## Finding a crystal with a wanted longitudinal speed of sound among crystals of three elements

Which of 10 crystals of three elements has a longitudinal speed of sound of 8.6 km/s, within 0.1 km/s? The longitudinal speed of sound is calculated with MACE-MPA-0 in MACE, one candidate at a time.

Each candidate's volume per atom is known from earlier calculations and appears in the following table.

<table>
<tr><th>candidate</th><th>structure</th><th>volume per atom (Å³)</th></tr>
<tr><td>MgZnSe2</td><td>Cm</td><td>25.51</td></tr>
<tr><td>Al8CoCu3</td><td>C2</td><td>14.56</td></tr>
<tr><td>VMnB2</td><td>Amm2</td><td>8.57</td></tr>
<tr><td>Zn2CuO3</td><td>I-4m2</td><td>12.28</td></tr>
<tr><td>NiRuSi4</td><td>R-3m</td><td>14.37</td></tr>
<tr><td>Fe5Co3Pt2</td><td>P4/mmm</td><td>12.65</td></tr>
<tr><td>MgCdO2</td><td>P-4m2</td><td>14.46</td></tr>
<tr><td>TaAlC2</td><td>P4/mmm</td><td>10.75</td></tr>
<tr><td>BaSnO3</td><td>cubic perovskite</td><td>14.65</td></tr>
<tr><td>Mg4Bi2O</td><td>I4/mmm</td><td>20.30</td></tr>
</table>

Earlier results for crystals of three elements link volume per atom and longitudinal speed of sound: where the volume per atom is larger, the longitudinal speed of sound is mostly lower. This rule guides the search. The first calculation, for Mg4Bi2O, gives 3.5 km/s. That is too low, so a crystal with a smaller volume per atom comes next: VMnB2, with 8.57 Å³. It gives 8.7 km/s. This crystal meets the target within the tolerance, which ends the search.